We search 9 crystals of space group P3m1 that contain nitrogen for an elastic constant C44 of 70.6 GPa, within 6.0 GPa, running r2SCAN in the unnamed plane-wave code for one candidate at a time.

From earlier calculations, the formation energy of each candidate is already known:

```
candidate  formation energy (eV/atom)
Hf2VCN2                       -1.4216
Zr2NbCN2                      -1.4853
HfRuN                         -0.5501
Hf2NbCN2                      -1.4855
Ti2NbCN2                      -1.4698
Hf2TiCN2                      -1.6594
Zr2HfC2N                      -1.4230
YScGaN3                       -1.3552
Zr2MoC2N                      -0.9041
```

For crystals of space group P3m1 that contain nitrogen, earlier results show that the elastic constant C44 is mostly lower where the formation energy is higher. We let this guide the search. Candidate one: Zr2NbCN2. Result: 195.0 GPa. The last value is too high. A higher formation energy points to HfRuN, at -0.5501 eV/atom, which gives 51.1 GPa. Because the result is too low, Zr2MoC2N is calculated next. Its formation energy of -0.9041 eV/atom is lower, and it yields 178.4 GPa. The search comes up empty this time. Every result so far, together with the rule we followed, points to a formation energy between -0.9041 eV/atom and -0.5501 eV/atom for the wanted crystal. Yet no untried candidate has a value in that window. HfRuN came closest, with 51.1 GPa.